## Searching crystals that contain magnesium for a given elastic constant C33

Here 13 crystals that contain magnesium are searched for an elastic constant C33 of 219 GPa, within 5 GPa. MACE-MPA-0 runs in MACE 0.3.16 take them one after another.

The formation energy of every candidate is known from earlier calculations and listed below.

```
candidate             formation energy (eV/atom)
Mg3Te2S (P-3m1)                          -0.9617
Mg8Hg4Te7Se4S (P3m1)                     -0.7291
MgCu5O6 (P3m1)                           -0.9218
MgCd2Ag4Sn (R-3m)                        -0.0792
Mg4BeSe5 (I-4)                           -1.1434
BaMg2Bi2 (P-3m1)                         -0.6137
Mg2Zn3Se5 (R3m)                          -0.9289
Li2MgPb (P6_3/mmc)                       -0.2127
MgIn2SiO6 (P-6m2)                        -2.0645
BaMg4 (I4/mmm)                            0.0121
MgTiB2O6 (R-3)                           -2.8413
MgSnAsP (R3m)                            -0.3061
MgZnCuO3 (P3m1)                          -1.5961
```

For crystals that contain magnesium, a higher formation energy has mostly come with a lower elastic constant C33 in earlier results, and the choice uses this. Mg8Hg4Te7Se4S comes first, with an elastic constant C33 of 59 GPa. The last result is below the target, so the search moves to a lower formation energy. MgTiB2O6, with -2.8413 eV/atom, gives 221 GPa. Done in two runs: this crystal is the one that was looked for.